At which biaxial strain in the (111) plane does the volume per atom of CdTe (zinc blende) come to 34.5 Å³? We accept results within 0.1 Å³. The calculations use PBEsol in GPAW 26.7.0. Only the following settings are possible for the runs: 0, +0.75, +1.5 and +2.25 %.

The first run is at 0 %. It gives 33.9 Å³. It is known that stretching a crystal usually gives it more volume. The current value is too low, so the next setting was +0.75 %. This run gave 34.2 Å³. From the last two runs, a straight line puts the target near +1.50 %. We use +1.5 %, which is nearest. This gives 34.5 Å³. So the target of 34.5 Å³ is met within the tolerance. It took three runs.